To pin down the strain along [010] under uniaxial stress at which ZrHf3N4 (Imm2) had a mean nearest-neighbour distance of 2.257 Å, within 0.001 Å, a series of PET-OMat-S runs was made in UPET 0.3.1. Only a fixed set of settings was available for the simulations: -2, -1, 0, +1 and +2 %.

Starting at +2 %, the calculation returned 2.279 Å. With the current value too high, the search drew on a basic fact: stretching a crystal usually moves its atoms apart. Following it, the next run was made at +1 % and gave 2.274 Å. According to a linear estimate from the last two points, the target lay at about -2.4 %. The run at -2 %, the nearest setting, gave 2.257 Å. With that, the target of 2.257 Å was met, and the search stopped.